# Adjustment of pressure to set the lattice parameter c of La2ScGaO6 (P4/mmm)

The aim was to find the pressure at which the lattice parameter c of La2ScGaO6 (P4/mmm) reached 7.667 Å, within 0.010 Å. This was answered with LDA calculations in Quantum ESPRESSO. Only the settings 0, 5, 10 and 20 GPa were available for the runs.

At 20 GPa, the first run gave 7.542 Å. The value so far was too low. Since pressure usually shortens the lattice parameters, the next run used 5 GPa, which gave 7.689 Å. Since the target fell between the runs at 5 GPa and 20 GPa, 10 GPa was tried next and gave 7.636 Å. The search ended without a match. The settings 5 GPa and 10 GPa are neighbours, and their results bracketed 7.667 Å, yet both fell outside the tolerance. The nearest was 5 GPa, at 7.689 Å. Linear interpolation between them placed the target at about 7.1 GPa.